## Crystals that contain arsenic screened for a target band gap

From a set of 10 crystals that contain arsenic, a crystal with a band gap of 1.0 eV (tolerance 0.1 eV) is sought. The calculations are carried out with G0W0@PBE in VASP, for one candidate at a time. The calculations start from structures that had already been relaxed at the PBEsol level.

The table below gives the known mean atomic mass for every candidate.

\begin{tabular}{lr}
\hline
candidate & mean atomic mass (u) \\
\hline
Al3SbAs2 (I-4m2) & 58.76 \\
LiMgAs (half-Heusler) & 35.39 \\
BAsO4 (I-4) & 24.95 \\
Ga4As3P (Pmm2) & 66.83 \\
AlGa3AsP3 (Cm) & 50.50 \\
Li2Mg2AsP (P-4m2) & 28.06 \\
AlInSbAs (R3m) & 84.62 \\
GaAl3As4 (P-43m) & 56.29 \\
Al3InSbAs3 (Cm) & 67.79 \\
B3AsP2 (Pmm2) & 28.22 \\
\hline
\end{tabular}

Previous results for crystals that contain arsenic suggest that the band gap is mostly smaller when the mean atomic mass is higher, and the candidates are chosen accordingly.

For the first candidate, Al3SbAs2, the calculation yields 1.8 eV.

With the value too high, Al3InSbAs3 is chosen next for its higher mean atomic mass of 67.79 u. The calculation returns 1.5 eV.

From the last two results, a linear estimate suggests a mean atomic mass of about 82.84 u. The nearest candidate still available is AlInSbAs, with a mean atomic mass of 84.62 u. It returns 0.7 eV.

The search ends here without a match. Judging by the results obtained so far and by the rule that guided the search, the crystal sought should have a mean atomic mass between 67.79 u and 84.62 u, yet none of the candidates not yet computed falls within that interval. The closest value found was that of AlInSbAs, at 0.7 eV.